# Finding the pressure that gives NbGa3 (I4/mmm) a chosen volume per atom

The aim is to find the pressure that brings the volume per atom of NbGa3 (I4/mmm) to 14.70 Å³, to within 0.08 Å³. Each run is a calculation with PBE in SIESTA 5.4.2. Calculations are available only at 0, 5, 10 and 15 GPa.

At 0 GPa, the first calculation gives 16.26 Å³. The value found up to this point is too high. Pressure lowers the volume per atom, so the search moves to 10 GPa, where the result is 15.16 Å³. On a straight line through the last two runs, the target falls at roughly 14.2 GPa. The next run is therefore at 15 GPa, which gives 14.71 Å³. That is close enough to the target of 14.70 Å³, and the search stops here.